Selection of crystals of space group Pmm2 by effective electron mass

Starting from 10 crystals of space group Pmm2, candidates were calculated one by one with PBEsol in VASP 6.6.1 to find one with an effective electron mass of 0.57 mₑ, within 0.01 mₑ. For each candidate, the band gap from earlier calculations is given here.

```
candidate    band gap (eV)
SnPbBi2O6            0.654
KLaTi2O6             1.821
Sr2ZrHfO6            3.485
Sc3Al2InN6           0.940
Ba3Sn4PbO12          1.260
Zr2GeSnO8            0.957
Ca3ZnO4              1.810
Al2In2Sb3As          0.324
YSc3AlInN6           0.736
NaYZr2O6             3.465
```

Earlier results for crystals of space group Pmm2 showed that those with a larger band gap mostly had a larger effective electron mass. This guided the choice of candidates.

The search started from NaYZr2O6, which gave 0.51 mₑ.

Being too low, this pointed to a crystal with a larger band gap. The choice was Sr2ZrHfO6, with 3.485 eV, and it gave 0.57 mₑ.

This crystal met the target of 0.57 mₑ and was therefore the one sought.